The density of crystals that contain tin: finding a suitable crystal

Which of 9 crystals that contain tin has a density of 8.28 g/cm³, within 0.20 g/cm³? To answer this, we calculate the density of one candidate after another with MACE-MPA-0 in MACE. The table below gives the mean atomic mass of every candidate, which is known beforehand.

```
candidate   structure  mean atomic mass (u)
SnPbBi2O6         R-3                 83.99
Si4SnC             Cm                 40.51
Si2GeSnO8        Cmm2                 31.29
Zn2CdSnO4        P3m1                 53.23
Cu4AuSn            C2                 94.98
ZnAg2SnS4         I-4                 66.01
ZrSnC2          P-4m2                 58.49
Cu3Au3Sn2        R-3m                127.37
ZnCdSn2Sb4       Aem2                112.78
```

For crystals that contain tin, earlier results indicate that the density is mostly higher where the mean atomic mass is higher. The choice of candidate is guided accordingly.

We begin with ZrSnC2, for which the calculation gives 5.98 g/cm³. The result falls short of the target. We therefore turn to SnPbBi2O6, whose mean atomic mass is higher at 83.99 u, and obtain 8.17 g/cm³. This meets the requirement, and the search is complete after two runs.